A crystal with the wanted volume per atom among crystals of two elements

The aim is to find, among 13 crystals of two elements, one with a volume per atom of 16.3 Å³, within 0.6 Å³. We calculate the volume per atom for one candidate at a time with PBE in VASP 6.6.1. The table below gives the known mean atomic mass of each candidate.

```json
[
  {"candidate": "Si5Ge (P-62m)", "mean atomic mass (u)": 35.51},
  {"candidate": "RbH2 (Cm)", "mean atomic mass (u)": 29.16},
  {"candidate": "W3I (Cu3Au type)", "mean atomic mass (u)": 169.60},
  {"candidate": "MnSn2 (I4/mcm)", "mean atomic mass (u)": 97.45},
  {"candidate": "In6As (R-3)", "mean atomic mass (u)": 109.12},
  {"candidate": "BBi3 (P6_3/mmc)", "mean atomic mass (u)": 159.44},
  {"candidate": "BTe (Cmcm)", "mean atomic mass (u)": 69.20},
  {"candidate": "SiO2 (Pbam)", "mean atomic mass (u)": 20.03},
  {"candidate": "Rh2O (P6_3/mmc)", "mean atomic mass (u)": 73.94},
  {"candidate": "Zr3Si2 (P-3m1)", "mean atomic mass (u)": 65.97},
  {"candidate": "NbAs (I4_1md)", "mean atomic mass (u)": 83.91},
  {"candidate": "MgO (P-3m1)", "mean atomic mass (u)": 20.15},
  {"candidate": "Ga3P (P4/mmm)", "mean atomic mass (u)": 60.04}
]
```

For crystals of two elements, earlier results point to a rule: a higher mean atomic mass usually means a larger volume per atom. That guides the choice of candidates. First up is SiO2. Its volume per atom comes out at 12.2 Å³. The result is below the target, so the next candidate should have a higher mean atomic mass. Ga3P, with 60.04 u, comes out at 17.7 Å³. Drawing a straight line through the last two points, the target should sit near a mean atomic mass of 49.86 u. Si5Ge is nearest among those left, with 35.51 u, and comes out at 15.4 Å³. No match this time. For the target (16.3 Å³), the results and the selection rule point to a mean atomic mass somewhere between 35.51 u and 60.04 u, and none of the candidates left to try lies there. Closest so far: Si5Ge, with 15.4 Å³.